We require the biaxial strain in the (110) plane that brings the mean nearest-neighbour distance of W (bcc) to 2.7207 Å (tolerance 0.0020 Å). Runs were made with SevenNet at the SevenNet-l3i5 level. For this study, calculations are possible at -1.5, -1, -0.5 and 0 % and at no other setting.

At 0 % the result is 2.7618 Å. It is known that stretching a crystal usually moves its atoms apart. As the present value is too high, the next run uses -1 %, which returns 2.7341 Å. Drawing a straight line through the two most recent results puts the target near -1.48 %. At -1.5 %, the closest available setting, the result is 2.7203 Å. The value falls within tolerance, which concludes the search after three runs.